We now seek, among 11 crystals with the zinc-blende structure, a crystal with a bulk modulus of 207.8 GPa, allowing 4.0 GPa. The bulk modulus is obtained with SevenNet-l3i5+D3(BJ) in SevenNet 0.13.0 for one candidate after another. Earlier calculations give the volume per atom of every candidate. These values are collected in the following table.

<table>
<tr><th>candidate</th><th>volume per atom (Å³)</th></tr>
<tr><td>CdSe</td><td>28.73</td></tr>
<tr><td>SiC</td><td>10.27</td></tr>
<tr><td>AlAs</td><td>22.78</td></tr>
<tr><td>ZnO</td><td>12.13</td></tr>
<tr><td>GaAs</td><td>22.94</td></tr>
<tr><td>InAs</td><td>28.62</td></tr>
<tr><td>MgSe</td><td>25.91</td></tr>
<tr><td>BAs</td><td>13.59</td></tr>
<tr><td>ZnSe</td><td>22.73</td></tr>
<tr><td>BeSe</td><td>16.76</td></tr>
<tr><td>HgSe</td><td>29.66</td></tr>
</table>

The choice is guided by what earlier results show for crystals with the zinc-blende structure: a larger volume per atom usually comes with a lower bulk modulus.

1. Starting with ZnO, we find a bulk modulus of 142.4 GPa.
2. This is too low, so the next candidate should have a smaller volume per atom: SiC, with a volume per atom of 10.27 Å³. It gives 208.2 GPa.

The result meets the target of 207.8 GPa within the tolerance, and this crystal is the one sought.